## Pressure and the volume per atom of K3P (P6_3/mmc)

For K3P (P6_3/mmc), the question was at which pressure its volume per atom would equal 32.0 Å³, within 0.5 Å³. It was answered with r2SCAN calculations run in the unnamed plane-wave code. The calculations could be set up only at the following settings: -2, -1, 0, 0.3, 0.7, 1.5, 3, 5, 7.5 and 10 GPa.

The first run, at 0 GPa, gave 35.0 Å³.
The value so far was too high. Since pressure lowers the volume per atom, the next run used 5 GPa, which gave 28.5 Å³.
From the last two runs, a linear estimate placed the target near 2.31 GPa. The closest setting that could be used was 3 GPa, where the value was 30.4 Å³.
A straight line through the last two runs reached the target at about 1.32 GPa. The nearest available setting was 1.5 GPa, which gave 32.3 Å³.
Since this lay within the tolerance, the search was complete.